Let's find a crystal among 10 caesium vacancies whose defect formation energy is 1.81 eV, within 0.10 eV. We run UPET 0.3.1 with PET-OMat-S on one candidate at a time.

We start from what earlier calculations tell us about the maximum shift of a host atom of each candidate:

\begin{tabular}{lrrr}
\hline
candidate & crystal structure & defect & max. shift of a host atom (Å) \\
\hline
CsFeSe2 & Immm & Cs vacancy, cell of 31 atoms & 0.528 \\
Cs2SiF6 & Fm-3m & Cs vacancy, cell of 35 atoms & 0.122 \\
Cs2NbF6 & P-3m1 & Cs vacancy, cell of 26 atoms & 0.232 \\
CsRbZrCl6 & F-43m & Cs vacancy, cell of 35 atoms & 0.048 \\
CsH & CsCl type & Cs vacancy, cell of 31 atoms & 0.334 \\
Cs2HfI6 & Fm-3m & Cs vacancy, cell of 35 atoms & 0.038 \\
CsAuSe & Cmcm & Cs vacancy, cell of 23 atoms & 0.462 \\
Cs5AgSe3 & P-62m & Cs vacancy (3-fold site), cell of 26 atoms & 0.299 \\
Cs2BrCl & P4/mmm & Cs vacancy, cell of 31 atoms & 0.216 \\
Cs4PBr & R-3m & Cs vacancy (next to 1 Br, 6 Cs and 3 P), cell of 23 atoms & 0.448 \\
\hline
\end{tabular}

To choose the next candidate, we lean on earlier results for caesium vacancies, which show that those with a larger maximum shift of a host atom mostly have a lower defect formation energy.

Our first choice is the Cs vacancy in Cs2HfI6, and we get 3.26 eV.

Too high. The Cs vacancy in Cs2NbF6, whose maximum shift of a host atom is 0.232 Å, is larger in maximum shift of a host atom and gives 1.87 eV.

This is the crystal we were looking for, so the search ends here.